The effective electron mass across crystals that contain sulfur and the search for a target value

The task is to find, among 11 crystals that contain sulfur, a crystal whose effective electron mass is 0.591 mₑ within 0.040 mₑ. The calculations use PBEsol in GPAW 26.7.0. They are done one candidate at a time.

The following table lists the band gap of the candidates. All values come from earlier calculations.

| candidate | structure | band gap (eV) |
|---|---|---|
| MgS | P6_3mc | 3.3 |
| Tl4Au6S5 | P31m | 0.7 |
| ZnCd4S5 | Cm | 1.1 |
| Li2S3 | Cmc2_1 | 1.4 |
| In2Ag2GeS6 | Cc | 0.7 |
| Zn3Te2S | P3m1 | 0.4 |
| Li3PS4 | I-42m | 2.8 |
| Zn2Be2Te2SeS | P3m1 | 1.0 |
| Cd4Te3S | Pmm2 | 0.5 |
| Nb2B2SO7 | Cm | 1.1 |
| Zn2HgSe2S | I-4m2 | 0.4 |

We know something from earlier results. In crystals that contain sulfur, the effective electron mass is mostly larger when the band gap is larger. The search uses this.

Starting with Zn3Te2S, we obtain 0.109 mₑ.

Below the target, so we move to a larger band gap. ZnCd4S5 (1.1 eV) yields 0.123 mₑ.

Too low. The next choice is Li3PS4, whose band gap is larger, at 2.8 eV. Its result is 1.141 mₑ.

The last result is too high. So the next candidate has a smaller band gap: Li2S3, at 1.4 eV. It gives 0.593 mₑ.

This is the crystal we wanted. No further candidates are needed.